The task is to find the volume per atom at which Al (diamond) has a pressure of 3.2 GPa. A deviation of 0.4 GPa is allowed. Each run uses revPBE in the unnamed plane-wave code. The calculations can be done only at 24.785, 25.911, 27.038, 28.164 and 29.291 Å³.

The first setting tried is 28.164 Å³. It yields 0.0 GPa.

Our value is too low. It is known that a smaller volume means a higher pressure. This points to 25.911 Å³ as the next setting. With 25.911 Å³, the value is 3.5 GPa.

The tolerance is met. The search took two runs in total.